### Biaxial strain in the (001) plane as a control on the volume per atom of AlAgTe2 (I-42d)

Our target is a volume per atom of 31.28 Å³ for AlAgTe2 (I-42d), within 0.02 Å³. We vary the biaxial strain in the (001) plane and calculate each setting with PET-OMat-S in UPET. We restrict the search to -0.8, 0, +0.8 and +1.6 %, since these are the only settings at which a run is possible.

At 0 %, our first run yields 31.47 Å³. The value so far is too high. Since stretching a crystal usually gives it more volume, we move to −0.8 %, which gives 31.29 Å³. This result meets the target within the tolerance, and the search ends.